### Reaching a wanted density of states near the Fermi level in MoP2 (Cmc2_1): a scan of the thickness of a film with (010) faces

Using PBEsol in GPAW 26.7.0, we search for the thickness of a film with (010) faces that gives MoP2 (Cmc2_1) a density of states near the Fermi level of 0.239 states/eV per atom, within 0.008 states/eV per atom. At settings other than 5.6, 11.1, 16.7 and 22.3 Å, no runs could be done.

The first run, at 11.1 Å, gives 0.260 states/eV per atom. The value is too high. Since a single run does not show the direction, a second run follows at 5.6 Å, giving 0.607 states/eV per atom.

This moved away from the target, so we go to the other side, to 16.7 Å, which gives 0.240 states/eV per atom. This meets the target within the tolerance, which ended the search.